**Controlling the band gap of Zr3Ti2Pb5O15 (Cm) with the strain along [100] under uniaxial stress: a worked exercise**

The band gap of Zr3Ti2Pb5O15 (Cm) depends on the strain along [100] under uniaxial stress. We look for the strain along [100] under uniaxial stress at which it equals 3.01 eV, within 0.02 eV. All runs use r2SCAN+rVV10 in the unnamed code. All crystal structures had been optimized with PBEsol before the calculations. Runs are possible only at the settings -1, 0, +1 and +2 %.

At 0 %, the calculation gives 3.06 eV. That is too high. A single point does not show the trend. A run at −1 % gives 3.08 eV. A linear estimate from the last two runs gives about +2.5 %. The nearest setting we can use is +2 %. There the value is 2.83 eV. The results at 0 % and +2 % bracket the target. The next run is at +1 %, between the two. This gives 2.94 eV. The results for 0 % and +1 % lie on either side of 3.01 eV. These two settings are neighbours. Neither is within the tolerance. We therefore keep 0 %, whose result is 3.06 eV. The target would be reached at about +0.4 % on a straight line between them.